Among 12 films that contain arsenic, a crystal with an electron affinity of 4.209 eV, within 0.020 eV, is sought. Each candidate is calculated in turn with LDA using VASP 6.6.1. The crystal structures had been relaxed beforehand with r2SCAN. The table lists the band gap of the candidates, as obtained in earlier calculations.

```
candidate          crystal structure    film  band gap (eV)
AlGa2Sb2As(11-20)               P3m1   8.5 Å           0.74
In3AsPN(11-20)                  P3m1   7.9 Å           0.58
Al3BiSbAs(11-20)                P3m1   8.6 Å           0.71
ZnSnAsP(010)                      Cc   8.1 Å           0.55
AlGa4As5(11-20)                  R3m   8.1 Å           0.96
Al2Ga3Sb4As(100)                Imm2   8.6 Å           0.44
Al2In3As5(11-20)                 R3m   8.4 Å           1.09
GaInAs2(11-20)                   R3m   8.3 Å           0.93
CuGeAsSe(11-20)                  R3m   7.9 Å           0.27
Ga2In3As5(100)                  Imm2   8.4 Å           0.91
Al4SbAsP2(11-20)                 R3m  10.1 Å           0.45
SrCuAs(11-20)               P6_3/mmc   4.2 Å           0.82
```

Earlier results for films that contain arsenic show that a larger band gap mostly comes with a smaller electron affinity. This trend guides the choice of candidates. For Al4SbAsP2(11-20), the first candidate, the electron affinity comes out as 4.728 eV. The value lies above the target, so Al3BiSbAs(11-20), whose band gap is larger at 0.71 eV, is calculated next. It gives 4.255 eV. The linear estimate from the last two results is a band gap of about 0.74 eV. AlGa2Sb2As(11-20), with 0.74 eV, is the nearest remaining candidate. Its result is 4.233 eV. Since the value exceeds the target, a crystal with a larger band gap is chosen next. This is Ga2In3As5(100), at 0.91 eV, which gives 4.245 eV. For Ga2In3As5(100), the result departed from the target, in contrast to the expected trend. This shows that the band gap alone does not decide the result. The search continues. With the result too high, the search turns to a larger band gap. AlGa4As5(11-20), with 0.96 eV, gives 4.279 eV. With AlGa4As5(11-20), the result moved away from the target instead of toward it. The band gap evidently does not account for everything, and the search continues. With the result too high, the search turns to a larger band gap. Al2In3As5(11-20), with 1.09 eV, gives 4.205 eV. This lies inside the tolerance, which identifies this crystal as the one sought.